**Which of the crystals that contain germanium reaches the wanted minimum direct gap**

The question here is which of 10 crystals that contain germanium has a minimum direct gap of 2.6 eV, within 0.2 eV. The minimum direct gap is calculated for one candidate at a time with HSE06 in the unnamed code. As a starting point, the workflow draws on earlier calculations of the volume per atom, listed here for every candidate.

| candidate | volume per atom (Å³) |
|---|---|
| Ti2SiGeO8 (I-4m2) | 9.984 |
| SrGeF6 (Fm-3m) | 18.697 |
| Zn2GeSnO6 (R3) | 10.637 |
| ZnGeSe3 (R-3) | 24.131 |
| SiGe (zinc blende) | 21.384 |
| Cu2HgGeTeSeS2 (Cm) | 23.068 |
| Sc2Ge2O7 (C2/m) | 12.454 |
| Zr2SiGeO8 (I-4m2) | 11.304 |
| In2GeTe (I-42d) | 32.805 |
| Zr2TiGeO8 (Cmm2) | 11.235 |

Among crystals that contain germanium, earlier results show that those with a larger volume per atom mostly have a smaller minimum direct gap. This guides the choice of the next candidate.

Beginning with Cu2HgGeTeSeS2, the workflow obtains a minimum direct gap of 0.8 eV. The result falls short of the target, so the search moves to SrGeF6, whose volume per atom of 18.697 Å³ is smaller. It gives 8.7 eV. Drawing a straight line through the two most recent results places the target near a volume per atom of 22.072 Å³. The nearest remaining crystal is SiGe, at 21.384 Å³, which yields 2.5 eV. After three runs, SiGe gives 2.5 eV, close enough to 2.6 eV to end the search.